Problem: 11 crystals that contain sulfur are candidates for a density of 6.55 g/cm³, within 0.09 g/cm³. We calculate them one by one with MACE-MPA-0+D3(BJ) in MACE. For each candidate, the mean atomic mass is given:

| candidate | structure | mean atomic mass (u) |
|---|---|---|
| ZrSnS4 | P2/m | 56 |
| WMo3SeS7 | Cm | 65 |
| ZrPtS4 | P-3m1 | 69 |
| Mo2Se3S | P2/m | 77 |
| Zn3Cd3Se5S | P3m1 | 80 |
| La4S5O | Cm | 73 |
| HfS3 | P2_1/m | 69 |
| ZrS2 | Pca2_1 | 52 |
| W2Se3S | Pmn2_1 | 106 |
| Y4As2S3 | P-6m2 | 67 |
| K2NaNb3S9 | P3m1 | 45 |

For crystals that contain sulfur, earlier results show that those with a higher mean atomic mass mostly have a higher density, so the choice follows mean atomic mass.

1. We start with ZrS2: 4.44 g/cm³.
2. Too low, so the next pick has a higher mean atomic mass: Mo2Se3S, 77 u, giving 6.50 g/cm³.

The search ends here: this crystal is the one sought, after two runs.